One at a time, 9 crystals of space group P3m1 are calculated with G0W0@PBEsol in VASP 6.6.1 until one shows a band gap of 0.718 eV, within 0.080 eV. The structures used here had been relaxed beforehand with LDA.

Listed below is the mean atomic mass of every candidate, which is known in advance.

| candidate | mean atomic mass (u) |
|---|---|
| CaZnO2 | 34 |
| Sc3BN4 | 25 |
| Al3BN4 | 18 |
| Ga3AlN4 | 37 |
| Mg2ZnCdO4 | 36 |
| Al2AsP | 40 |
| In3BN4 | 51 |
| AlGa2N3 | 35 |
| MgZnSeS | 50 |

The choice is guided by earlier results for crystals of space group P3m1: in these, a higher mean atomic mass mostly comes with a smaller band gap.

Calculated first, Ga3AlN4 gives 3.817 eV. Too high a result calls for a higher mean atomic mass, and MgZnSeS, with 50 u, gives 3.228 eV. Next, because the value is too high, comes In3BN4, whose mean atomic mass of 51 u is higher. Its result is 0.736 eV. Since this is within the tolerance of the target value, this crystal is the one that was looked for, found after three runs.